A target band gap among crystals that contain fluorine

The aim was to find, among 14 crystals that contain fluorine, one whose band gap is 10.0 eV to within 0.3 eV, calculating candidates one after another with PBE0@PBE in GPAW. Before the calculations, the structures were relaxed with a different method, PBE.

For each candidate the mean atomic mass was known beforehand, as the table shows.

| candidate | structure | mean atomic mass (u) |
|---|---|---|
| CaAgOF | P4/nmm | 45.7 |
| CaLiInF6 | P-31c | 30.6 |
| LiInTl2F6 | Fm-3m | 64.5 |
| KZnF3 | cubic perovskite | 32.3 |
| CaCdF4 | P4/mmm | 38.1 |
| K2SiF6 | Fm-3m | 24.5 |
| NaAuF4 | I4/mcm | 49.3 |
| Sr2ClF3 | R3m | 44.6 |
| SrClF | P4/nmm | 47.4 |
| Cs4PdPtF12 | R-3m | 59.0 |
| CaLiAlF6 | P-31c | 20.9 |
| SrBPF10 | P-62m | 24.6 |
| SnF2 | P4_12_12 | 52.2 |
| TlF3 | R-3c | 65.3 |

For crystals that contain fluorine, earlier results show a smaller band gap mostly where the mean atomic mass is higher, so this trend guides the search.

Starting with SnF2, we obtain 4.9 eV. Too low, so a lower mean atomic mass was needed next. K2SiF6, with a mean atomic mass of 24.5 u, yields 10.2 eV. This is within the tolerance, so the crystal sought has been found after two runs.